**Searching films with (010) faces for a target electron affinity**

Which of 14 films with (010) faces has an electron affinity of 2.615 eV, within 0.080 eV? The electron affinity is calculated with r2SCAN in GPAW, one candidate at a time.

Each candidate's band gap, taken from earlier calculations, is listed below.

```
candidate,crystal structure,film,band gap (eV)
PbSO3(010),P2_1/m,5.4 Å,3.7
Pb5Se2S3(010),Immm,12.2 Å,1.5
InI(010),Cmcm,6.2 Å,2.5
Si2GeN4(010),P2_1/m,7.4 Å,1.3
AlIn2P3(010),Cc,10.5 Å,1.9
Al2GaBi3(010),Imm2,20.2 Å,0.3
Al2PN(010),Cm,10.4 Å,2.9
Al2In3As3P2(010),Cm,6.2 Å,0.9
GaAlAs2(010),Cm,4.0 Å,2.2
ZrHfO4(010),Pc,15.1 Å,4.0
TiGeO4(010),Cmmm,9.8 Å,1.2
Zn5HgTe6(010),Cm,6.5 Å,1.9
Ta2O5(010),Cmmm,19.5 Å,1.4
GaIn2SbAs2(010),Cm,6.4 Å,0.6
```

The choice is guided by earlier results for films with (010) faces: a larger band gap mostly means a smaller electron affinity.

1. The first run, for Al2GaBi3(010), gives 4.115 eV.
2. The result is too high. AlIn2P3(010), with the larger band gap of 1.9 eV, follows and gives 3.686 eV.
3. Above the target, so a larger band gap is needed: Al2PN(010), at 2.9 eV, gives 2.969 eV.
4. A straight line through the last two results puts the target at a band gap of about 3.4 eV. Nearest among those left is PbSO3(010) (3.7 eV), which gives 2.636 eV.

The result meets 2.615 eV within the tolerance, and this crystal is the one looked for.